We want the pressure at which ZnSnO2 (Pm) has a lattice parameter c of 5.255 Å, give or take 0.010 Å, and find it with rev-vdW-DF2 in VASP. Any answer must be taken from the settings that can actually be run, which are 0, 0.5, 1, 1.5 and 2 GPa.

Starting at 0 GPa, the result is 5.374 Å. The value so far is too high. Since pressure usually shortens the lattice parameters, the next run moves to 0.5 GPa, which gives 5.312 Å. A straight line through the last two runs reaches the target at about 0.96 GPa. The nearest available setting is 1 GPa, which gives 5.252 Å. The result lies within the tolerance, which ends the search after three runs.